The target was a volume per atom of 18.976 Å³ for Li2AsCl (P-6m2), within 0.200 Å³, reached by varying the pressure. The calculations used r2SCAN in the unnamed code. Runs were possible only at 0, 2, 4, 6 and 8 GPa.

At 4 GPa, the first run gave 16.918 Å³. The last value came out too low. As pressure lowers the volume per atom, the appropriate side was clear, and 2 GPa produced 17.763 Å³. From a straight line through the last two points, the target lay at about -0.9 GPa. A run at the nearest available setting, 0 GPa, returned 18.866 Å³. This was within the tolerance, and the search for 18.976 Å³ ended after three runs.